### Adjusting the strain along [110] under uniaxial stress to set the mean nearest-neighbour distance of LiZr4CuSb6 (I-42m)

For LiZr4CuSb6 (I-42m), the goal is a mean nearest-neighbour distance of 2.877 Å within 0.001 Å, and vdW-DF-cx calculations in SIESTA are used to find the strain along [110] under uniaxial stress that achieves it. Only the settings -3, -2, -1 and 0 % were available for the calculations, and any answer must be drawn from them.

At 0 %, the initial run gives 2.884 Å. The value so far was too high. Because stretching a crystal usually moves its atoms apart, the next run used -2 %, which gave 2.877 Å. This lies within the tolerance, so the search ends here.